Protocol: selecting one of the crystals that contain aluminium by its bulk modulus

The question is which of 14 crystals that contain aluminium has a bulk modulus of 175.1 GPa, within 7.0 GPa. I calculate the bulk modulus for one candidate at a time with PET-OMat-S in UPET.

For each candidate the formation energy is available from earlier calculations and is listed here.

| candidate | formation energy (eV/atom) |
|---|---|
| Y2Sc4AlN7 (R3m) | -1.726 |
| Al2Ga3In3Sb8 (P3m1) | -0.110 |
| Al3InCu2 (Fmm2) | -0.055 |
| YAl10InN12 (P-1) | -1.057 |
| TiTaAl6 (C2/m) | -0.363 |
| Al2FeNi5 (I4/mmm) | -0.368 |
| ScAl2In3N6 (P31m) | -0.682 |
| Li2AlGa2Ge (P1) | -0.200 |
| Al4In2BiAs4P (P3m1) | -0.284 |
| Al4As3P (P6_3mc) | -0.513 |
| Al4NiRu (R-3m) | -0.375 |
| AlHgSbS (R3m) | -0.263 |
| Ti2AlN3 (C2/m) | -1.517 |
| ScAlCdAu (F-43m) | -0.391 |

Among crystals that contain aluminium, a higher formation energy has mostly gone with a lower bulk modulus in earlier results. I let this guide my choice.

I begin with Al4In2BiAs4P and obtain a bulk modulus of 55.8 GPa. Since the result falls short of the target, I choose YAl10InN12, with a lower formation energy of -1.057 eV/atom. It yields 221.6 GPa. From a straight line through the previous two points, I expect the target at a formation energy of roughly -0.840 eV/atom. I calculate ScAl2In3N6 (-0.682 eV/atom), the nearest one left, and obtain 142.4 GPa. After three runs I end the search here. By the results so far and the rule I followed, the formation energy of the wanted crystal should lie between -1.057 eV/atom and -0.682 eV/atom. None of the remaining candidates has a value in that range. The nearest I came was 142.4 GPa, for ScAl2In3N6.